# Searching over biaxial strain in the (010) plane for a target minimum direct gap in Ag2HgSiTeSe3 (Cm)

For Ag2HgSiTeSe3 (Cm) I wanted the biaxial strain in the (010) plane at which the minimum direct gap reaches 0.319 eV, within 0.008 eV. I searched for it with r2SCAN calculations in VASP 6.6.1. Runs can be done at -1.5, -0.75, 0, +0.75 and +1.5 % and at no other setting.

I began with a run at +1.5 % and got 0.246 eV. Starting from the extreme setting gave a result below the target, so there was only one direction left to go. I moved to +0.75 %, and the result was 0.282 eV. Following a straight line through the last two runs leads to about -0.02 %. The nearest available setting, 0 %, gave 0.320 eV. Since this lies within the tolerance, no further runs were needed. The search took three runs in total.